Determination of the biaxial strain in its plane at which AlGaTe2 (single layer) attains a target band gap

It was to be determined at which biaxial strain in its plane the band gap of AlGaTe2 (single layer) comes to 1.43 eV within 0.01 eV. Calculations were performed with GPAW 26.7.0 at the PBEsol+SOC level. All structures had been relaxed previously, using PBEsol. Only the settings -1.6, -0.8, 0, +0.8 and +1.6 % can be used for the runs.

A first calculation was made at 0 %, yielding 1.51 eV.

With the value above the target and only one run available, a second point was required. At −1.6 %, 1.32 eV was obtained.

The last two results, joined by a straight line, place the target at about −0.67 %. At −0.8 %, the nearest setting available, 1.44 eV was obtained.

The target of 1.43 eV is thus met within the tolerance, and the search is ended after three runs.

The following table lists every run in the sequence in which it was carried out.

| strain (%) | band gap (eV) |
|---|---|
| 0 | 1.51 |
| −1.6 | 1.32 |
| −0.8 | 1.44 |